Which biaxial strain in the (0001) plane gives MoSeS (P6_3mc) a mean nearest-neighbour distance of 2.4517 Å, within 0.0010 Å? We find out by calculation with PBE+D3(BJ) in GPAW. Runs are available only at 0, +0.75, +1.5 and +2.25 %.

At 0 %, the first run yields 2.4433 Å. At this point the value is too low. A known fact helps here: stretching a crystal usually moves its atoms apart. It points the search toward +1.5 %. The value for +1.5 % is 2.4540 Å. The results at 0 % and +1.5 % bracket the target. We try +0.75 %, which lies between them. The result is 2.4486 Å. +0.75 % and +1.5 % are neighbouring settings. The target of 2.4517 Å lies between their results. Neither result is within the tolerance. The closest run is +1.5 %, at 2.4540 Å. A straight line between the two results reaches the target at about +1.18 %.